**Finding the pressure at which TiCu (P4/nmm) reaches a target Drude plasma energy**

For TiCu (P4/nmm), we look for the pressure that gives a Drude plasma energy of 4.51 eV within 0.01 eV. Each run is a calculation with PBEsol in the unnamed plane-wave code. Only the settings 0, 1.5, 3, 4.5 and 6 GPa can be used in the calculations.

A first calculation is made at 0 GPa. The result is 4.44 eV. An extreme setting was tried first. Its result falls short of the target, which leaves settings on one side only. Next: 1.5 GPa, with 4.47 eV. According to a straight line through the last two points, the target lies at roughly 3.5 GPa. At 3 GPa, the nearest available setting, the value is 4.51 eV. This agrees with the target of 4.51 eV within the tolerance, which concludes the search after three runs.

For reference, the following table summarises every run in the sequence in which it was performed.

| pressure (GPa) | Drude plasma energy (eV) |
|---|---|
| 0 | 4.44 |
| 1.5 | 4.47 |
| 3 | 4.51 |